The aim is to determine at which share of Si replaced by Ge the density of Si (diamond) reaches 4.3 g/cm³, within 0.1 g/cm³. This is addressed with calculations at the PBEsol level in GPAW 26.7.0. Calculations are available only at 0, 25, 62.5, 87.5 and 100 %.

Initially, a run is made at 25 %. It returns 3.1 g/cm³.
The value lies below the target, but with only one point the direction in which to proceed is undetermined. A run at 87.5 % gives 4.9 g/cm³.
On a linear estimate from the last two points, the target would be met at about 67 %. A run at 62.5 %, the nearest setting available, gives 4.3 g/cm³.
This lies within the tolerance, and no further runs are required.